Task for Ga4As3P (Pm): tune the pressure until the volume per atom hits 20.905 Å³, within 0.030 Å³. All runs use PET-OMAD-S+D3(BJ) in UPET 0.3.1. The setup allows runs at 0, 0.5, 1, 1.5 and 2 GPa and at no other settings.

Starting point 0 GPa. Result: 21.329 Å³. We know that pressure lowers the volume per atom. With the value too high, the next setting is 0.5 GPa, and it returns 21.186 Å³. We fit a straight line to the last two runs, which hits the target near 1.48 GPa. The run at 1.5 GPa, closest to that, gives 20.924 Å³. That lies close enough to 20.905 Å³, and the search ends after three runs.